Screening single layers for a target maximum atomic spin moment

Sought is the one among 11 single layers whose maximum atomic spin moment equals 3.138 μB within 0.100 μB. Each candidate is calculated in turn with PW91 using SIESTA. For each candidate, earlier calculations provide the mean nearest-neighbour distance:

```
candidate,mean nearest-neighbour distance (Å)
VPtSe2S2,2.46
ZrTiMoS6,2.47
HfVSe2S2,2.50
ZrHfV2S8,2.43
MnCdCl4,2.59
MnBi2Te2S2,2.85
ZrVS4,2.44
CrBr3,2.53
Cr2Br5Cl,2.47
VSnSe4,2.58
ZrVSe2S2,2.50
```

In earlier results for single layers, those with a larger mean nearest-neighbour distance were mostly the ones with a larger maximum atomic spin moment. This is used to pick the next candidate.

A first calculation, for ZrVSe2S2, yields a maximum atomic spin moment of 1.330 μB.

With the value below the target, MnCdCl4 is tried next for its larger mean nearest-neighbour distance of 2.59 Å. The result is 4.656 μB.

Next is CrBr3, with a mean nearest-neighbour distance of 2.53 Å, closest among the remaining candidates to the estimate of 2.55 Å from a straight line through the last two results. It gives 3.144 μB.

That is close enough to 3.138 μB, so the search stops after three runs.